Selecting among crystals that contain magnesium by band gap

There are 14 crystals that contain magnesium to choose from. We look for one with a band gap of 3.4 eV, within 0.2 eV, calculating one candidate at a time with PBEsol in GPAW 26.7.0.

Earlier calculations give the volume per atom of every candidate. These values are collected in the following table.

```
candidate     structure  volume per atom (Å³)
Lu2MgAl         Heusler                 22.38
BaMgZrHfO6         Pmmm                 13.96
Mg2ZnTeSe2        P-3m1                 21.32
MgH2             rutile                  9.99
MgPbBi2          P4/mmm                 28.20
MgZrTa2O8            P2                 11.57
MgSc4ZnS8         F-43m                 20.60
MgCdSi2As2P2        P-4                 22.14
Mg2GeO4           I-42d                 12.16
Mg2CdHgTe4           Cm                 33.73
MgSb2O6            C2/m                 12.37
Li6MgCl8          Fm-3m                 17.71
MgAgHgSn          F-43m                 21.10
MgZnSeS            Pmm2                 22.47
```

Among crystals that contain magnesium, a larger volume per atom has in earlier results mostly gone together with a smaller band gap. The search draws on this tendency.

For MgPbBi2, the first candidate, the calculation yields 0.0 eV. The result falls short of the target. We therefore turn to BaMgZrHfO6, whose volume per atom of 13.96 Å³ is smaller. Its value is 2.0 eV. Since the value is too low, the next candidate should have a smaller volume per atom. For MgH2 (9.99 Å³), the result is 3.5 eV. This meets the target of 3.4 eV within the tolerance. The crystal sought has been found after three runs.